# The band gap of crystals of three elements and a search for a set value

We search 13 crystals of three elements for a band gap of 2.75 eV, allowing 0.10 eV. One candidate at a time is calculated with RPBE in VASP 6.6.1. The crystal structures had been relaxed with PBE before these calculations. The table below lists the mean atomic mass of every candidate, known beforehand.

\begin{tabular}{lrr}
\hline
candidate & structure & mean atomic mass (u) \\
\hline
Zr4CoAu & I422 & 103 \\
Rb3Au3Sb2 & R-3m & 136 \\
GaIn5As6 & Cm & 91 \\
AlGa2As3 & Imm2 & 65 \\
Au2PdSn & F-43m & 155 \\
ScTaO4 & Cmmm & 48 \\
Si3GeO8 & C2 & 24 \\
SiGeO4 & Cmmm & 27 \\
YTiO3 & Pnma & 37 \\
SrMoO3 & cubic perovskite & 46 \\
CdHg4S5 & I-4m2 & 108 \\
GeSnC2 & P3m1 & 54 \\
Al3As2P & Cmc2\_1 & 44 \\
\hline
\end{tabular}

Earlier results for crystals of three elements show that those with a higher mean atomic mass mostly have a smaller band gap. This guides the choice of the next candidate.

First comes Zr4CoAu, whose band gap is 0.00 eV.

Below the target: the next choice is Si3GeO8, with a lower mean atomic mass of 24 u, giving 4.63 eV.

Linear estimate for the mean atomic mass: about 56 u. The nearest remaining candidate, GeSnC2 at 54 u, gives 1.33 eV.

A straight line through the last two results puts the target at a mean atomic mass of about 41 u. Of the remaining candidates, Al3As2P comes nearest, at 44 u, and gives 1.90 eV.

From a straight line through the two latest results, the target lies at a mean atomic mass of roughly 29 u. We take SiGeO4, with 27 u, and obtain 2.79 eV.

That meets the tolerance. The search ends here after five runs.